# Adjusting the in-plane stress of LuBO3 (R-3c) by biaxial strain in the (0001) plane

Calculations with r2SCAN in VASP 6.6.1 are carried out at several settings of biaxial strain in the (0001) plane in order to determine where the in-plane stress of LuBO3 (R-3c) reaches 5.9 GPa, within 0.6 GPa. Runs can be carried out at -2, -1, +1 and +2 % only.

The search begins at −1 %, where the result is −3.0 GPa. The present value is too low. As more stretching needs more tensile stress, the appropriate next setting is +1 %. The calculation at this setting gives 2.9 GPa. On a linear estimate from the last two runs, the target lies near +2.0 %. The closest setting available is +2 %, and the result there is 5.6 GPa. As this lies within the tolerance, the search terminates here.